For La2LuAlO6 (C2/m), the minimum direct gap should reach 3.877 eV, within 0.008 eV. The strain along [001] under uniaxial stress needed is found with LDA in VASP 6.6.1. The choice is limited to -1.6, -0.8, 0, +0.8 and +1.6 %, since runs are possible only there.

At +0.8 %, the first run gives 3.856 eV.
This is too low, and one run does not show which way to go, so a second run follows at −0.8 %. It gives 3.921 eV.
The last two runs, joined by a straight line, point to about +0.28 %. At 0 %, the nearest available setting, the value is 3.896 eV.
The search ends without a match. Settings 0 % and +0.8 % are neighbours whose results enclose 3.877 eV, yet both miss the tolerance. The best available is 0 % (3.896 eV), and interpolating between the two gives about +0.38 %.